### Reaching a target minimum direct gap in GaAs (wurtzite) by varying the shear strain between [0001] and [1-100]

To find the shear strain between [0001] and [1-100] at which GaAs (wurtzite) has a minimum direct gap of 0.402 eV, within 0.007 eV, a series of PBEsol calculations was run in VASP. Only the settings 0, +1.8, +3.6 and +5.4 % were available for the runs.

The search begins at 0 %, with a result of 0.436 eV. The opening run sat at one end of the available settings, and the value it produced was too high. The remaining candidates all lie on one side, so +3.6 % comes next. Its result is 0.388 eV. According to a straight line through the previous two runs, the target lies at about +2.5 %. At +1.8 %, the setting closest to this, the calculation gives 0.422 eV. Both neighbouring settings, +1.8 % and +3.6 %, miss the tolerance, although the target of 0.402 eV lies between their results. The search therefore reports +3.6 % as the closest, with 0.388 eV. Interpolating linearly between the two results gives an estimate of about +2.9 %.